**Finding the share of Zr replaced by Ti that gives Zr4HfN5 (Immm) its target mean nearest-neighbour distance**

We want the share of Zr replaced by Ti at which the mean nearest-neighbour distance of Zr4HfN5 (Immm) comes to 2.1508 Å, give or take 0.0070 Å, and we are finding it with RPBE in SIESTA. The available settings are 0, 25, 50, 75 and 100 %, and nothing in between can be run.

Starting from 0 %, we get 2.2946 Å. A value that is too high from the very end of the range narrows things down to one side. Our next run therefore used 50 %, and it returned 2.2227 Å.

Right direction, not far enough yet. Going on to 75 %, we get 2.1877 Å. That step went the right way but not far enough, so we moved on to 100 %. It gives 2.1488 Å. This meets the target of 2.1508 Å within the tolerance, and the search is finished.